# Finding the strain along [111] under uniaxial stress at which AlN (zinc blende) has the required mean nearest-neighbour distance

At which strain along [111] under uniaxial stress does the mean nearest-neighbour distance of AlN (zinc blende) reach 1.8811 Å, within 0.0005 Å? This is answered with PBEsol+D3(BJ) calculations in SIESTA 5.4.2. The accessible settings are limited to -0.75, 0, +0.75 and +1.5 %, and no intermediate values can be run.

The search starts at 0 %, which gives 1.8881 Å.

It is known that stretching a crystal usually moves its atoms apart. With the current value too high, the search moves to -0.75 %, and the run returns 1.8812 Å.

That result lies within the tolerance, so the search stops here after two runs.